Searching films that contain gallium for a wanted ionisation energy

The task is to find, among 11 films that contain gallium, a crystal whose ionisation energy is 4.47 eV within 0.09 eV. The calculations use PBEsol in VASP. They are done one candidate at a time. For each candidate, earlier calculations provide the mean nearest-neighbour distance. These values are collected below.

| candidate | crystal structure | film | mean nearest-neighbour distance (Å) |
|---|---|---|---|
| Ga2InAs2P(11-20) | P3m1 | 6.1 Å | 2.43 |
| InGaZnO4(11-20) | R3m | 5.0 Å | 1.94 |
| AlGaHgO4(11-20) | R3m | 7.8 Å | 1.87 |
| GaSb(11-20) | wurtzite | 4.3 Å | 2.60 |
| LiGaO2(001) | P4_12_12 | 9.6 Å | 1.83 |
| GaIn2Sb3(010) | Imm2 | 20.3 Å | 2.71 |
| ScGaN2(001) | Fd-3m | 10.9 Å | 2.13 |
| AlGa2Sb3(010) | Imm2 | 13.0 Å | 2.64 |
| Ga3Sb2P(010) | Imm2 | 12.5 Å | 2.45 |
| GaAgSe2(110) | I-42d | 6.3 Å | 2.41 |
| GaInO3(11-20) | R3c | 10.5 Å | 1.94 |

Among films that contain gallium, a larger mean nearest-neighbour distance mostly goes with a lower ionisation energy. Earlier results show this. It guides which candidate to try next.

Starting with LiGaO2(001), we obtain 6.38 eV. Above the target, so we move to a larger mean nearest-neighbour distance. Ga3Sb2P(010) (2.45 Å) yields 4.52 eV. That crystal meets the target of 4.47 eV. The search ends after two runs.